For CoRh (P4/mmm) I look for the pressure that brings the mean nearest-neighbour distance to 2.5010 Å within 0.0020 Å. The runs are CHGNet 0.3.0 calculations done in the chgnet package. The available settings are limited to 0, 3, 6 and 12 GPa. No other settings can be run.

The first run, at 0 GPa, gives 2.5294 Å. I next try 6 GPa, because the current value is too high and pressure usually brings the atoms closer together. The run gives 2.5005 Å. This is within the tolerance, so I stop here.